### Searching among films with (11-20) faces for a given ionisation energy

Calculations with PBEsol, carried out in the unnamed code for one candidate after another, are used to find which of 13 films with (11-20) faces has an ionisation energy of 6.413 eV within 0.090 eV. For every candidate the band gap is already known from earlier calculations. The table below collects these values.

| candidate | crystal structure | film | band gap (eV) |
|---|---|---|---|
| AlBN2(11-20) | – | 8 Å, Al at the surface | 2.411 |
| ZnAlPS(11-20) | – | 13 Å, P at the surface | 1.688 |
| Al3InBAs5(11-20) | R3m | 3.9 Å | 1.445 |
| GaAlAs2(11-20) | R3m | 18.0 Å | 0.815 |
| K2ZnCdBi2(11-20) | P-6m2 | 4.8 Å | 1.017 |
| Ca2NCl(11-20) | R-3m | 9.0 Å | 1.150 |
| Si3Sn(11-20) | P3m1 | 10.0 Å, H-capped | 1.085 |
| Al2TeC(11-20) | R3m | 9.0 Å | 0.426 |
| NaLiCl2(11-20) | R-3m | 11.3 Å | 4.756 |
| Sc2Tl5Bi3Te10(11-20) | – | 11 Å, Sc at the surface | 0.490 |
| MgCN2(11-20) | P6_3/mmc | 4.9 Å | 2.769 |
| Hg2TeSe(11-20) | P3m1 | 4.5 Å | 1.502 |
| Si(11-20) | P6_3/mmc | 7.7 Å, H-capped | 1.592 |

In the search that follows, one guide is the trend seen earlier for films with (11-20) faces: where the band gap is larger, the ionisation energy is mostly higher as well.

1. The search starts with ZnAlPS(11-20). Its ionisation energy is 5.836 eV.
2. Below the target as it is, this result calls for a crystal with a larger band gap. The choice falls on MgCN2(11-20), with 2.769 eV, which gives 4.941 eV.
3. Against expectation, the calculation for MgCN2(11-20) leads away from the target. Since the band gap does not account for everything, more candidates have to be tried. With the last value too low, NaLiCl2(11-20) is taken next, as its band gap (4.756 eV) is larger. The calculation yields 6.446 eV.

That matches the target of 6.413 eV within the tolerance, so this is the crystal that was looked for.